Which of 8 crystals of space group Cm has a band gap of 1.23 eV, within 0.08 eV? The band gap is calculated with TPSS in VASP, one candidate at a time. The crystal structures had been relaxed beforehand with PBEsol. The mean atomic mass, already known, is listed for each candidate:

| candidate | mean atomic mass (u) |
|---|---|
| AlInB2Sb4 | 81.3 |
| MgZn2O3 | 33.8 |
| LaSb3O8 | 52.7 |
| Zr2HfWC4 | 74.1 |
| Sc2SiGeO7 | 27.5 |
| Si14GeSn | 36.5 |
| Zn2SeS | 60.4 |
| Ge2Bi2Te3Se2 | 122.7 |

Among crystals of space group Cm, earlier results indicate that a higher mean atomic mass mostly goes with a smaller band gap. The choice of candidates was guided by this.

The first candidate is AlInB2Sb4. Its band gap comes out as 0.00 eV. Too low. Next is Zn2SeS, whose mean atomic mass is lower (60.4 u). Result: 1.88 eV. The target corresponds, by a straight line through the two latest results, to a mean atomic mass of about 67.6 u. Zr2HfWC4 is closest at 74.1 u. It gives 0.00 eV. Closest result so far: 1.88 eV, for Zn2SeS. By the guiding rule and the computed values, the wanted mean atomic mass should fall between 60.4 u and 74.1 u. No untried candidate is found there, so the search toward 1.23 eV is closed after three runs.